### Finding a target elastic constant C13 among crystals that contain niobium

Target elastic constant C13: 57 GPa, within 5 GPa. Candidates: 11 crystals that contain niobium. Calculated one by one, PBEsol, VASP. Each candidate already has a calculated formation energy. The values are below.

```
candidate  structure  formation energy (eV/atom)
NbWSi          P-62m                       −0.49
NbW3          P4/mmm                       −0.06
Nb2AsC      P6_3/mmc                       −0.75
KNbO2       P6_3/mmc                       −2.24
NbRhIr2       P4/mmm                       −0.61
NbReW2          P4mm                       −0.09
ScNbC2          R-3m                       −0.69
NbNO5         P4/nmm                       −1.23
NbNi3       P6_3/mmc                       −0.32
Ta2Nb      CdI2 type                        0.00
TiNb2N3       I4/mmm                       −1.46
```

For crystals that contain niobium, a higher formation energy mostly goes with a higher elastic constant C13. That is from earlier results. We use it to pick the next candidate.

NbNi3 first. Result: 142 GPa.

Too high. Next comes TiNb2N3, whose formation energy is lower at −1.46 eV/atom. Its result is 128 GPa.

Over target, so lower formation energy next. Candidate KNbO2, formation energy −2.24 eV/atom. Result: 57 GPa.

This is the crystal we were looking for. The search ends.